## Finding a target minimum direct gap among crystals that contain selenium

The goal is a minimum direct gap of 1.18 eV, with a tolerance of 0.04 eV. We go through 9 crystals that contain selenium one at a time and calculate the minimum direct gap with PBEsol+D3(BJ) in GPAW. Before these calculations, we relax all crystal structures with PBE+D3(BJ).

The mean atomic mass of each candidate is already known and appears in the table below.

```
candidate            mean atomic mass (u)
In2SeS (P6_3mc)                      85.2
Sn3SeS5 (P3m1)                       66.2
In2SeS (Cm)                          85.2
Ga4TeSe3 (P2/m)                      80.4
Rb4SrSe2F2 (P4/mmm)                  69.5
Al3Se2S (Cm)                         45.2
BiSb3Te3Se3 (Cm)                    119.4
In4Se3S (Pm)                         91.0
SbSeS (C2/m)                         77.6
```

Earlier results for crystals that contain selenium show that those with a higher mean atomic mass mostly have a smaller minimum direct gap. This guides the choice of the next candidate.

The search begins with Rb4SrSe2F2. Its minimum direct gap comes out at 1.23 eV. This is too high, so the next candidate has a higher mean atomic mass: Ga4TeSe3, at 80.4 u. It gives 0.49 eV. To bring the result up toward the target, we choose a lower mean atomic mass: SbSeS with 77.6 u, giving 0.84 eV. After three runs, the search stops without a crystal that meets the target of 1.18 eV. The trend in the results and the guiding rule point to mean atomic mass between 69.5 u and 77.6 u. No remaining candidate lies in that interval. Rb4SrSe2F2 comes closest, with 1.23 eV.